This section describes a search among 12 crystals that contain molybdenum for an effective electron mass of 2.49 mₑ, within a tolerance of 0.07 mₑ. Each candidate was calculated in turn with PBE as implemented in VASP.

Earlier calculations give the band gap of every candidate. These values are collected in the table below.

| candidate | structure | band gap (eV) |
|---|---|---|
| MoS3O12 | R-3 | 1.2 |
| Sr2CaMoO6 | Fm-3m | 2.0 |
| Rb4MoSe4 | P-43m | 0.3 |
| HfMoO5 | Pmn2_1 | 0.8 |
| Li3GaMo2As2O14 | P-1 | 2.9 |
| MoTeBr | F-43m | 0.4 |
| LaTlCdMoO6 | F-43m | 1.9 |
| MoTe3O12 | R-3 | 1.6 |
| LaMgTlMoO6 | F-43m | 1.2 |
| MoGeH2O6 | R-3 | 1.5 |
| Li3AlMo2As2O14 | P-1 | 2.8 |
| Li3InMo2As2O14 | P-1 | 2.9 |

In earlier results for crystals that contain molybdenum, the band gap and the effective electron mass mostly rise together, so that a larger band gap goes with a larger effective electron mass. We use this to pick candidates.

1. We started with Sr2CaMoO6, which gives 0.88 mₑ.
2. The result falls short of the target, which points to a crystal with a larger band gap. For Li3InMo2As2O14, with 2.9 eV, the value is 3.18 mₑ.
3. From the last two results, a straight line suggests a band gap of about 2.6 eV. The nearest candidate still available is Li3AlMo2As2O14, with 2.8 eV, and its result is 2.42 mₑ.

That matches the target of 2.49 mₑ, so this is the crystal sought, found after three runs.